# Target minimum direct gap among crystals that contain germanium

This record asks which of 8 crystals that contain germanium has a minimum direct gap of 3.9 eV, to within 0.1 eV. The minimum direct gap is calculated for one candidate at a time with LDA in GPAW 26.7.0 with local orbitals. The crystal structures had been relaxed beforehand with PBEsol, not with the method used for these calculations. Each candidate's mean atomic mass, known in advance, is as follows.

| candidate | structure | mean atomic mass (u) |
|---|---|---|
| ZrGeO4 | Cmmm | 37.98 |
| Hf2SiGeO8 | Cmm2 | 48.81 |
| ScAuGe | half-Heusler | 104.85 |
| Ge2SnTe2Se | P3m1 | 99.69 |
| SiGeO4 | Cmmm | 27.45 |
| Si2GeO6 | C222 | 24.98 |
| TiGeO4 | Cmmm | 30.75 |
| Zr2SiGeO8 | Cmm2 | 34.26 |

Earlier results for crystals that contain germanium show that those with a higher mean atomic mass mostly have a smaller minimum direct gap, and this guided the choice of candidates.

1. The first candidate is TiGeO4, with a minimum direct gap of 1.0 eV.
2. The value is below the target, so Si2GeO6 is chosen for its lower mean atomic mass of 24.98 u. Its result is 4.6 eV.
3. On a linear estimate the target corresponds to a mean atomic mass of about 26.10 u. Among those left, SiGeO4 lies closest with 27.45 u. Its result is 2.8 eV.

The search ended without a match. On the results gathered and the rule that guided the search, the wanted crystal should have a mean atomic mass between 24.98 u and 27.45 u, but none of the untried candidates falls in that range. The closest result was that of Si2GeO6, at 4.6 eV.